## Mean nearest-neighbour distance of W4TeSe7 (P3m1) as a function of biaxial strain in the (0001) plane

We look for the biaxial strain in the (0001) plane that gives W4TeSe7 (P3m1) a mean nearest-neighbour distance of 2.5379 Å, to within 0.0010 Å. Each run is a PET-OMAD-S+D3(BJ) calculation in UPET. The choice of settings is fixed. Calculations can be done at -1, 0, +1 and +2 %, and at no other values.

At 0 %, the first run gives 2.5284 Å. Our value is too low. Because stretching a crystal usually moves its atoms apart, the search moves toward +1 %. That run gives 2.5344 Å.

Next comes a linear estimate. The last two runs point to about +1.6 %. At +2 %, the closest setting, the result is 2.5408 Å. Between +1 % and +2 % lies the target, 2.5379 Å. These two settings are neighbours. Yet neither result is within the tolerance. The nearer one is +2 %, giving 2.5408 Å. Drawing a straight line between them, the target is reached at about +1.5 %.